Here we look for the strain along [0001] under uniaxial stress at which the volume per atom of Mg2Zn2CdO5 (R3m) equals 12.51 Å³, within 0.02 Å³, based on r2SCAN calculations in VASP. Runs are available only at the following settings: -3, -1.5, 0, +1.5 and +3 %.

Starting at +3 %, the calculation gives 12.81 Å³.

So far the result is too high. It is known that stretching a crystal usually gives it more volume, which points the search toward +1.5 %. That run gives 12.73 Å³.

Drawing a straight line through the last two results puts the target near -2.6 %. The closest setting on offer is -3 %, and it gives 12.50 Å³.

The result lies within the tolerance, and the search is finished.